This entry searches 11 films that contain zinc for a surface energy of 0.298 J/m², allowing a deviation of 0.030 J/m². Each candidate is calculated separately with SevenNet-0 in SevenNet. For each of the candidates, the mean nearest-neighbour distance is already known from previous calculations and is shown below.

| candidate | crystal structure | film | mean nearest-neighbour distance (Å) |
|---|---|---|---|
| ZnSnO3(0001) | R-3 | 19.1 Å | 2.0294 |
| Zn2SiO4(110) | I-42d | 12.4 Å | 1.7309 |
| Ba3ZnP2S(110) | P4/mmm | 6.6 Å | 2.7368 |
| Mg5ZnO6(010) | Cmmm | 19.0 Å | 2.1171 |
| Mg3Zn2CdO6(10-10) | P31m | 14.9 Å | 1.9847 |
| Zn2CdS3(110) | Cmc2_1 | 11.7 Å | 2.3613 |
| LuZnCuAs2(11-20) | P3m1 | 8.1 Å | 2.5218 |
| ZnCd2HgO4(11-20) | P3m1 | 8.7 Å | 2.0804 |
| MgZn3O4(010) | Cm | 4.9 Å | 1.9213 |
| ZnSiP2(110) | I-42d | 9.6 Å | 2.2604 |
| ZnCdO2(11-20) | P3m1 | 10.1 Å | 2.0124 |

Among films that contain zinc, a larger mean nearest-neighbour distance has generally gone together with a lower surface energy in earlier results, and the search makes use of this. Starting with ZnCd2HgO4(11-20), one obtains a surface energy of 0.430 J/m². This is too high, so a crystal with a larger mean nearest-neighbour distance is taken next: ZnSiP2(110), whose mean nearest-neighbour distance is 2.2604 Å. It gives 0.636 J/m². Against the expected tendency, ZnSiP2(110) lies further from the target. Evidently the mean nearest-neighbour distance does not determine the result alone. The search proceeds. Since the value is too high, LuZnCuAs2(11-20) is calculated next, its mean nearest-neighbour distance (2.5218 Å) being larger. The result is 0.754 J/m². The result for LuZnCuAs2(11-20) moved away from the target, contrary to the rule of thumb. The mean nearest-neighbour distance is therefore not the only factor, and the search continues. As the result exceeds the target, the next candidate should have a larger mean nearest-neighbour distance. Ba3ZnP2S(110), with 2.7368 Å, gives 0.270 J/m². The calculation for Ba3ZnP2S(110) gives 0.270 J/m², which satisfies the target of 0.298 J/m². In all, four runs were made.